## Finding the biaxial strain in the (001) plane that gives RuO2 (rutile) the wanted maximum lasting d-shell moment

For RuO2 (rutile), we search for the biaxial strain in the (001) plane that gives a maximum lasting d-shell moment of 0.57 μB, with a tolerance of 0.01 μB. The calculations use PBEsol+DMFT in w2dynamics. The crystal structures had been relaxed with r2SCAN before these calculations. DMFT describes the paramagnet at 600 K. The available settings are -2.25, -1.5, -0.75 and 0 %. Nothing in between can be computed.

The first setting is 0 %, which gives 0.68 μB. The first run used the setting at one end of the range, and its result was already too high. That leaves only the settings on one side, so the next run uses -0.75 %, which gives 0.62 μB.

A linear estimate from the last two runs points to about -1.38 %. We take -1.5 %, the closest available setting, and get 0.57 μB. This is within the tolerance of the target, so the search stops here.